Our target is an in-plane stress of 0.6 GPa for PbS (rock salt), within 0.1 GPa. We vary the biaxial strain in the (001) plane and calculate each setting with PET-OMat-S in UPET 0.3.1. Here the calculation accepts only a few settings, namely -1, -0.5, +0.5 and +1 %.

The first run, at −1 %, gives −1.4 GPa. So far the result is too low. We know that more stretching needs more tensile stress. This points us to +0.5 %, and the run there gives 0.6 GPa. The result matches 0.6 GPa within the tolerance, which ends the search.